To find the pressure that brings the minimum optical phonon frequency of TiPtGe (half-Heusler) to 213.52 cm⁻¹ within 1.00 cm⁻¹, a series of PET-OMAD-S calculations was run in UPET. Calculations are, however, available only at 0, 3, 6 and 12 GPa, so the answer must be drawn from these settings alone.

A first calculation at 0 GPa produces 199.03 cm⁻¹.
3 GPa is taken next, because the first run, made at the outermost setting, returned a value that was too low and so left only one direction open. The value at 3 GPa is 206.52 cm⁻¹.
On a linear estimate, the target should be met at approximately 5.8 GPa. The closest setting on offer is 6 GPa, and there the result is 213.55 cm⁻¹.
The result lies within the tolerance, so no further runs are needed.